The target is an electronic permittivity of 4.40 for MgZnO2 (P4/mmm), with a tolerance of 0.01. The setting to be varied is the biaxial strain in the (001) plane. All runs use PBEsol in Quantum ESPRESSO. Runs are possible at -3, -1.5, 0, +1.5 and +3 %, and at no other setting.

We begin at 0 %. The result is 4.31. The value is too low, but one run gives no direction. A further run at -1.5 % is needed. It yields 4.26.

A straight line through the two latest results suggests about +2.7 %. Since +3 % is the nearest setting, we run there. It gives 4.40. This meets the target. At +3 %, the value is 4.40, close enough to 4.40. The search took three runs.